# Selecting a crystal by band gap among crystals of space group R3m

RPBE calculations in SIESTA 5.4.2 are run one candidate at a time to find which of 11 crystals of space group R3m has a band gap of 1.972 eV, within 0.100 eV. Before these calculations, all structures were relaxed with PBEsol. Below, the known mean atomic mass is given for each candidate.

```json
[
  {"candidate": "Mg3AlGaO6", "mean atomic mass (u)": 24},
  {"candidate": "ZrHfSiN", "mean atomic mass (u)": 78},
  {"candidate": "MgCd3Hg3Te7", "mean atomic mass (u)": 133},
  {"candidate": "AlGa2In2P5", "mean atomic mass (u)": 55},
  {"candidate": "AlGa2In2N5", "mean atomic mass (u)": 47},
  {"candidate": "AlGa2In2As5", "mean atomic mass (u)": 77},
  {"candidate": "SiC", "mean atomic mass (u)": 20},
  {"candidate": "MgAlInO4", "mean atomic mass (u)": 33},
  {"candidate": "AlGa2In2Sb5", "mean atomic mass (u)": 100},
  {"candidate": "Si2GeC", "mean atomic mass (u)": 35},
  {"candidate": "ZrTi3MoN5", "mean atomic mass (u)": 40}
]
```

Earlier results for crystals of space group R3m show that those with a higher mean atomic mass mostly have a smaller band gap, and this guides the choice.

AlGa2In2Sb5 is the first candidate. Its band gap is 0.000 eV.

ZrTi3MoN5 follows, as its mean atomic mass of 40 u is lower and the last result was too low. The result is 0.000 eV.

Since the result is too low, SiC is chosen for its lower mean atomic mass (20 u). It gives 1.904 eV.

Here the result falls within the tolerance, identifying this crystal as the one looked for.